Calculations with PET-MAD-S 1.6 in UPET are used to find the strain along [100] under uniaxial stress at which HfTiO4 (P2_1/c) has a density of 6.997 g/cm³, to within 0.005 g/cm³. Calculations are available for -2, -1, 0, +1 and +2 % only.

A first run at 0 % gives 7.019 g/cm³. It is known that stretching a crystal usually lowers its density. As the current value is too high, +1 % is run next and gives 6.997 g/cm³. This result lies within the tolerance, so no further runs are made.